# Searching crystals of two elements for a chosen effective electron mass

We look for an effective electron mass of 0.399 mₑ, within 0.020 mₑ, among 11 crystals of two elements. Each candidate is calculated separately. The method is rSCAN, the program GPAW 26.7.0.

For each candidate, earlier calculations provide the band gap. The following table collects them.

```
candidate     structure  band gap (eV)
RbH           rock salt          3.245
AlN           rock salt          5.413
Li3As             Fm-3m          1.566
CdTe        zinc blende          1.131
Rb2Te      antifluorite          2.195
SiS2              I-42d          3.492
GaAs        zinc blende          0.917
LiCl          rock salt          7.231
MgSe2              Pa-3          2.056
Mg3P2             Pn-3m          1.387
Rb2Se      antifluorite          2.128
```

Among crystals of two elements, a larger band gap mostly goes with a larger effective electron mass. Earlier results show this. It guides our choice.

First we calculate Mg3P2. Its effective electron mass is 0.314 mₑ.

Too low. We need a larger band gap, so we take Rb2Se (2.128 eV). It gives 0.326 mₑ.

A linear estimate through the two most recent results gives a band gap of about 6.636 eV. Of the candidates still available, LiCl lies nearest at 7.231 eV, and its result is 0.471 mₑ.

The straight line through the last two results reaches the target at a band gap of about 4.697 eV, and AlN (5.413 eV) is closest among those left. It gives 0.394 mₑ.

It is within the tolerance, so the search ends with this crystal.